The question is at which strain along [001] under uniaxial stress the band gap of Al3Ga2InN6 (Cm) reaches 2.09 eV, within 0.01 eV. We answer it with LDA calculations in CP2K. Keep in mind that the geometries come from an earlier relaxation with r2SCAN. For this question, the choice is limited to -0.5, 0, +0.5 and +1 %, since those are the only settings at which runs are possible.

Run 1 is at 0 % and yields 2.05 eV. That is too low, and a single run does not tell us which way to move. A second run at -0.5 % gives 2.09 eV. This falls inside the tolerance, so no further runs are needed. In total the search took two runs.